# Volume per atom of PtIr5W6 (Pmm2) as a function of pressure

Which pressure gives PtIr5W6 (Pmm2) a volume per atom of 14.988 Å³, within 0.020 Å³? This is found by calculation, with PET-OMat-S in UPET. Runs are possible only at 0, 2.5, 5 and 10 GPa.

The search begins at 0 GPa, which gives 15.238 Å³.

2.5 GPa is tried next because the value so far is too high and pressure lowers the volume per atom. The result is 15.117 Å³.

A straight line through the last two runs reaches the target at about 5.2 GPa. The nearest available setting, 5 GPa, gives 15.001 Å³.

This is close enough: 15.001 Å³ at 5 GPa. Three runs were needed.